## Strain along [1-100] under uniaxial stress as a handle on the density of ZnSnO3 (R3c)

The question is at which strain along [1-100] under uniaxial stress the density of ZnSnO3 (R3c) reaches 6.890 g/cm³, within 0.005 g/cm³. I answered it with LDA calculations in VASP. Keep in mind that runs are only possible at 0, +1.5, +3 and +4.5 %, so the answer has to be one of those settings.

Starting at 0 %, the result is 6.986 g/cm³. As the value is too high and stretching a crystal usually lowers its density, the search shifts to +1.5 %. That run gave 6.954 g/cm³. Drawing a straight line through the last two results puts the target at roughly +4.5 %. The closest available setting, +4.5 %, gives 6.890 g/cm³. This one is inside the tolerance, which ends the search.